The goal is to find, among 15 bismuth-doped crystals, one with a substitution energy of 1.2 eV ± 0.2 eV. Each candidate is calculated with r2SCAN+rVV10 in the unnamed plane-wave code. For each candidate, the change in volume per atom is already known from previous calculations:

```json
[
  {"candidate": "PbO", "crystal structure": "P6_3mc", "defect": "Bi-doped, cell of 32 atoms", "change in volume (%)": -0.743},
  {"candidate": "GeS2", "crystal structure": "P4_2/nmc", "defect": "Bi-doped, cell of 24 atoms", "change in volume (%)": 3.873},
  {"candidate": "Si", "crystal structure": "Ia-3", "defect": "Bi-doped, cell of 64 atoms", "change in volume (%)": 1.110},
  {"candidate": "GeSe", "crystal structure": "Pnma", "defect": "Bi-doped, cell of 32 atoms", "change in volume (%)": 0.808},
  {"candidate": "ZnGa2O4", "crystal structure": "spinel", "defect": "Bi-doped, cell of 28 atoms", "change in volume (%)": 6.696},
  {"candidate": "CdSiP2", "crystal structure": "I-42d", "defect": "Bi-doped, cell of 40 atoms", "change in volume (%)": 1.249},
  {"candidate": "WSi2", "crystal structure": "P6_222", "defect": "Bi-doped, cell of 27 atoms", "change in volume (%)": 4.231},
  {"candidate": "MgVO3", "crystal structure": "Cmcm", "defect": "Bi-doped, cell of 40 atoms", "change in volume (%)": -1.074},
  {"candidate": "SrTiO3", "crystal structure": "R3m", "defect": "Bi-doped, cell of 35 atoms", "change in volume (%)": 4.796},
  {"candidate": "SbTe", "crystal structure": "P-3m1", "defect": "Bi-doped, cell of 48 atoms", "change in volume (%)": 0.330},
  {"candidate": "Mg2InAgS4", "crystal structure": "I-42m", "defect": "Bi-doped, cell of 40 atoms", "change in volume (%)": 2.264},
  {"candidate": "Nb3Sn", "crystal structure": "Pm-3n", "defect": "Bi-doped, cell of 32 atoms", "change in volume (%)": 0.394},
  {"candidate": "Ge4TeSeS2", "crystal structure": "Pm", "defect": "Bi-doped, cell of 32 atoms", "change in volume (%)": 0.296},
  {"candidate": "Ge2SnSb2Te6", "crystal structure": "R3m", "defect": "Bi-doped, cell of 33 atoms", "change in volume (%)": 1.606},
  {"candidate": "Mo2TeSeS2", "crystal structure": "P3m1", "defect": "Bi-doped, cell of 36 atoms", "change in volume (%)": 1.054}
]
```

The choice of candidate follows a trend seen in earlier results for bismuth-doped crystals: a larger change in volume per atom mostly comes with a higher substitution energy.

Starting with Bi-doped GeSe, we obtain a substitution energy of 1.8 eV. Above the target, so the search turns to a smaller change in volume per atom. Bi-doped Ge4TeSeS2, at 0.296 %, yields 1.1 eV. The search therefore ends here, with this crystal as the one sought.